The band gap as a criterion for choosing among crystals that contain zinc

This section searches 12 crystals that contain zinc for a band gap of 3.9 eV, with a tolerance of 0.1 eV. The calculations use WC in SIESTA and proceed candidate by candidate.

We know the mean atomic mass of all candidates beforehand. It is given in the table.

```
candidate,structure,mean atomic mass (u)
MgZn2O3,I-4m2,33.8
ZnHg3Se4,P3m1,122.9
ZnSiO3,C2/m,28.3
Zn4CdCuO6,R3,44.5
Mg2ZnAl3Sb3Te3,Cm,78.6
ZnF2,rutile,34.5
MgZn2Al3Sb3Te3,Cm,82.0
MgZn2CdO4,I-42m,41.4
Zn3Pb3Se4S2,P4mm,99.8
Mg3ZnTe4,P-43m,81.1
LaZn2GaAs,P4/nmm,82.9
ZnGaPS,R3m,49.5
```

Among crystals that contain zinc, a higher mean atomic mass has in earlier results mostly gone together with a smaller band gap. The search draws on this tendency.

Starting with Mg3ZnTe4, we obtain 2.1 eV. This is too low, so a crystal with a lower mean atomic mass comes next. It is ZnF2, with a mean atomic mass of 34.5 u, and it gives 3.9 eV. The tolerance is satisfied. The search ends with this crystal.